Target mean nearest-neighbour distance in crystals of space group P-4m2

The aim is to find which of 10 crystals of space group P-4m2 has a mean nearest-neighbour distance of 2.25 Å, within 0.02 Å. The mean nearest-neighbour distance is calculated for one candidate at a time with PBEsol in VASP 6.6.1. Each candidate's mean atomic mass is known beforehand and is given in the table below.

| candidate | mean atomic mass (u) |
|---|---|
| Si14GePb | 42 |
| KLiSnN2 | 39 |
| Al2Ga2As3N | 54 |
| Fe2Co2Ni7Cu | 59 |
| Y3GaN4 | 49 |
| AlB2N3 | 15 |
| AlGa2In3As6 | 80 |
| ZnCdO2 | 52 |
| Al3CuP2Te2 | 58 |
| Li3Mg2In2Ni | 45 |

In earlier results for crystals of space group P-4m2, the mean atomic mass and the mean nearest-neighbour distance mostly rise together: a higher mean atomic mass comes with a larger mean nearest-neighbour distance. This is used to select candidates. The first calculation, for Al3CuP2Te2, yields a mean nearest-neighbour distance of 2.44 Å. To bring the value down, Y3GaN4 is calculated next, with a lower mean atomic mass of 49 u. It yields 2.16 Å. Joining the two most recent results by a straight line indicates a mean atomic mass of about 52 u. Among those left, ZnCdO2 (52 u) lies nearest and gives 2.04 Å. The rule of thumb fails for ZnCdO2, whose result lies further from the target. The mean atomic mass is thus not decisive on its own, and further candidates are calculated. To bring the value up, Al2Ga2As3N is calculated next, with a higher mean atomic mass of 54 u. It yields 2.27 Å. This crystal meets the target, which ends the search.